### Finding the pressure at which Al4CuRh (P4/mmm) reaches a target density

To find the pressure that gives Al4CuRh (P4/mmm) a density of 4.65 g/cm³ (within 0.02 g/cm³), I ran a series of PBEsol calculations in VASP 6.6.1. Runs can be set up at 0, 3, 6, 9 and 12 GPa, but not at any setting other than these.

Starting at 3 GPa, the calculation gives 4.77 g/cm³. The value so far is too high. Since pressure raises the density, the next setting to try is 0 GPa, which gives 4.64 g/cm³. That falls within the tolerance around the target, which ends the search.